Goal: pick, from 12 crystals of space group P-3m1, a crystal with an elastic constant C33 of 463.4 GPa within 20.0 GPa. The elastic constant C33 comes from r2SCAN runs in the unnamed plane-wave code, one candidate at a time.

Earlier calculations give the mean nearest-neighbour distance of each candidate, as listed below.

```
candidate   mean nearest-neighbour distance (Å)
ScAlCu2O4                                 1.883
SrCa2F6                                   2.358
Hf2TaC3                                   2.274
LaSc2N3                                   2.351
AlIn2Sb3                                  2.945
ScInCu2O4                                 1.904
LaLuAl2O6                                 1.939
Sc5GaN6                                   2.221
Ba3ZrHf2O9                                2.263
ScGaCu2O4                                 1.888
LuGa2InO6                                 1.989
SnPb2Se3                                  3.053
```

For crystals of space group P-3m1, earlier results link a larger mean nearest-neighbour distance to a lower elastic constant C33 in most cases, and the search follows this trend.

The search begins with SnPb2Se3. Its elastic constant C33 comes out at 77.0 GPa.

Too low. The next choice is LuGa2InO6, with a smaller mean nearest-neighbour distance of 1.989 Å, and it returns 284.9 GPa.

The value undershoots, so we select ScAlCu2O4, whose mean nearest-neighbour distance of 1.883 Å is smaller. This gives 487.4 GPa.

The result exceeds the target. We move to a larger mean nearest-neighbour distance and take LaLuAl2O6 (1.939 Å), which yields 286.7 GPa.

To raise the value, we pick a crystal with a smaller mean nearest-neighbour distance, ScGaCu2O4 at 1.888 Å. It gives 450.4 GPa.

The result lies within the tolerance, so this is the crystal we look for, found after five runs.